A series of PBEsol calculations in GPAW 26.7.0 was undertaken to establish the biaxial strain in the (111) plane at which the volume per atom of Rb2AgSbCl6 (Fm-3m) lies within 0.05 Å³ of 29.21 Å³. Runs are possible at -2.4, -1.2, 0, +1.2 and +2.4 % and at no other settings.

The initial run was made at −1.2 % and produced 28.70 Å³.

The value obtained so far is too low. Since stretching a crystal usually gives it more volume, the next run was made at 0 %, which gives 28.94 Å³.

A straight line through the last two runs reaches the target at about +1.3 %. The nearest available setting is +1.2 %, which gave 29.18 Å³.

The target of 29.21 Å³ is thus reached at +1.2 %, where the value is 29.18 Å³.

All of the runs discussed in this section are collected below in chronological order.

| strain (%) | volume per atom (Å³) |
|---|---|
| −1.2 | 28.70 |
| 0 | 28.94 |
| 1.2 | 29.18 |